## Setting the biaxial strain in the (001) plane to get the target in-plane stress for Hf2Sn2SeS7 (Cm)

The question was what biaxial strain in the (001) plane brings the in-plane stress of Hf2Sn2SeS7 (Cm) to 0.795 GPa, give or take 0.200 GPa. I searched for the answer with PBEsol in VASP 6.6.1. Of all the settings, only -2, -1, +1 and +2 % are open to me for runs.

The first calculation was at +2 %. It came out at 1.774 GPa.

The value so far was too high. Since more stretching needs more tensile stress, I knew which side to go to, and the next run at +1 % gave 0.924 GPa. This meets the target of 0.795 GPa within the tolerance, and I ended the search after two runs.